The density of Ba2TiTaO6 (P4/mmm) as a function of strain along [001] under uniaxial stress

We searched for the strain along [001] under uniaxial stress that brings the density of Ba2TiTaO6 (P4/mmm) to 7.353 g/cm³ within 0.007 g/cm³, calculating each setting with r2SCAN in GPAW. Calculations are available only at 0, +0.8, +1.6 and +2.4 %, so the answer is limited to these settings.

We started at +1.6 %, which gives 7.370 g/cm³.

The value so far is too high, and since stretching a crystal usually lowers its density, the next run moved to +2.4 %, which gave 7.337 g/cm³. Since the target of 7.353 g/cm³ lies between the results for +1.6 % and +2.4 %, which are neighbours among the available settings, and neither is within the tolerance, the search finds no suitable setting. The best is +2.4 % with 7.337 g/cm³. A straight line through both results meets the target near +2.01 %.